Selection of a crystal by electron affinity from films with (110) faces

One candidate at a time, optB88-vdW calculations in SIESTA give the electron affinity of 8 films with (110) faces, until one reaches 4.5 eV within 0.1 eV.

The table lists the band gap of the candidates, taken from earlier calculations.

```
candidate,crystal structure,film,band gap (eV)
SiC(110),zinc blende,"12.3 Å, H-capped",1.980
CdSnP2(110),I-42d,6.3 Å,0.568
Cd3Te2Se(110),–,"14 Å, Se at the surface",0.956
LiCl(110),rock salt,10.7 Å,5.194
CdTe(110),–,"14 Å, Te at the surface",1.128
Cd3Te2S(110),–,"14 Å, S at the surface",0.822
ZrSnS4(110),Imma,5.1 Å,0.833
Si(110),diamond,"3.8 Å, H-capped",2.247
```

Earlier results for films with (110) faces show that those with a larger band gap mostly have a smaller electron affinity, which guides the choice. The electron affinity of ZrSnS4(110), the first candidate, comes out as 5.1 eV. To lower the result, SiC(110) is chosen for its larger band gap of 1.980 eV. It gives 3.3 eV. A linear estimate from the last two results gives a band gap of about 1.215 eV. The closest remaining candidate, CdTe(110) at 1.128 eV, yields 4.1 eV. Since the value falls short of the target, Cd3Te2Se(110) follows, with a smaller band gap (0.956 eV) and a result of 4.4 eV. This crystal satisfies the target within tolerance and is the one sought.